In this protocol the strain along [0001] under uniaxial stress is varied until the minimum direct gap of In2O3 (R-3c), calculated with PBEsol in VASP 6.6.1, matches 1.135 eV within 0.009 eV. The setup permits computations at -3, -1.5, 0, +1.5 and +3 %, and no further settings are included in the series.

At 0 %, the starting point of the search, the result is 1.179 eV. The result lies above the target. One run alone does not reveal the direction in which to move, so we try -3 % next and obtain 1.240 eV.

A straight line through the last two runs reaches the target at about +2.2 %. The nearest available setting is +1.5 %, and there the calculation gives 1.129 eV. The result therefore agrees with the target of 1.135 eV within the tolerance, and no further runs are needed.